Biaxial strain in its plane as a control on the band gap of SnSb2Te4 (single layer)

My aim in this section is to find the biaxial strain in its plane at which SnSb2Te4 (single layer) attains a band gap of 0.60 eV, to within 0.01 eV. The calculations were done with PBEsol, using PySCF. The available data are limited to the settings -1, 0, +1 and +2 %.

A first calculation at 0 % yields 0.57 eV. The result falls short of the target. To learn which way to proceed, I ran a second calculation at +1 %, with the result 0.51 eV.

That step moved the value away from the target. The next run was therefore on the other side, at −1 %, and gives 0.60 eV. That is close enough to 0.60 eV, and the search is complete.

The following table gathers the runs described above in the order in which they were made.

| strain (%) | band gap (eV) |
|---|---|
| 0 | 0.57 |
| 1 | 0.51 |
| −1 | 0.60 |